## Reaching a chosen transverse speed of sound in ScN (rock salt) by adjusting share of Sc replaced by Al

For ScN (rock salt), we search for the share of Sc replaced by Al that yields a transverse speed of sound of 6.07 km/s, allowing a deviation of 0.06 km/s. Each trial is a calculation with PET-OMAD-S in UPET 0.3.1. Runs can be made at 0, 50, 75 and 100 %, but not at values in between or beyond these.

We begin at 100 %, where the calculation yields 7.35 km/s.

An extreme setting was used for the first run, and the value it produced is too high. This leaves settings on one side only, and the natural next step is 50 %. That run gives 6.44 km/s.

That step was in the right direction but too small, and a run further along at 0 % yields 6.11 km/s.

This meets the target of 6.07 km/s within the tolerance, and so the search is finished.